Target substitution energy in point defects in crystals that contain magnesium: candidate search

The question is which of 14 point defects in crystals that contain magnesium reaches a substitution energy of 5.9 eV within 0.3 eV. Calculations with PBEsol in the unnamed plane-wave code address one candidate at a time. The distance to the site's neighbours of each candidate is known from earlier calculations:

```
candidate    crystal structure                      defect  mean distance to neighbours (Å)
Mg3Nb6O11                P-3m1  Zr-doped, cell of 40 atoms                           2.1535
MgGeAs2                  I-42d   P-doped, cell of 32 atoms                           2.3929
YMgAg                    P-62m  Sr-doped, cell of 27 atoms                           3.3259
MgZn6Te2Se5                R3m  Au-doped, cell of 42 atoms                           2.6536
MgSiO3                    C2/c  Sb-doped, cell of 60 atoms                           1.9869
MgAl2O4                 spinel  Ge-doped, cell of 56 atoms                           2.0686
MgPd2Pt5                I4/mmm  Ni-doped, cell of 32 atoms                           2.7306
Mg2GaCuSe4               I-42m  As-doped, cell of 40 atoms                           2.4649
MgAu2Sn2Pb                 R3m  Cd-doped, cell of 24 atoms                           3.1278
MgSe                  wurtzite  Ag-doped, cell of 48 atoms                           2.5919
Mg3Zn3SeS5                P3m1  Au-doped, cell of 36 atoms                           2.5141
Mg2InCuS4                I-42m  Cl-doped, cell of 32 atoms                           2.6602
Ba2MgGa7                 P-4m2  Ag-doped, cell of 40 atoms                           2.6271
Mg3Zn2O5                  R-3m   P-doped, cell of 40 atoms                           2.3174
```

Among point defects in crystals that contain magnesium, a larger distance to the site's neighbours mostly goes with a lower substitution energy, according to earlier results. The search uses this. Cl-doped Mg2InCuS4 is calculated first: 0.6 eV. The value is too low. Sb-doped MgSiO3, with a smaller distance to the site's neighbours of 1.9869 Å, comes next and gives 6.5 eV. By a linear estimate from the last two results, the target lies at about 2.0554 Å in distance to the site's neighbours. Next is Ge-doped MgAl2O4 (2.0686 Å): 5.8 eV. This is the crystal that was sought. The search ends.